A search over the biaxial strain in the (001) plane for a target minimum direct gap of BaSrTi2O6 (P4/mmm)

For BaSrTi2O6 (P4/mmm), the minimum direct gap depends on the biaxial strain in the (001) plane. The aim is a minimum direct gap of 4.279 eV, within 0.005 eV. We calculate it with PBE0 in the unnamed plane-wave code. Each structure had first been relaxed with a different method, PBEsol. The choice of setting is limited. A run can be made at -2, -1, 0, +1 and +2 % only.

The search starts at 0 %, which gives 4.254 eV.

The result lies too low. A single run cannot tell us the direction. A second run at −1 % gives 4.268 eV.

A straight line through the last two runs reaches the target at about −1.8 %. The nearest available setting is −2 %. It gives 4.280 eV.

The result is close enough to 4.279 eV. The search is complete after three runs.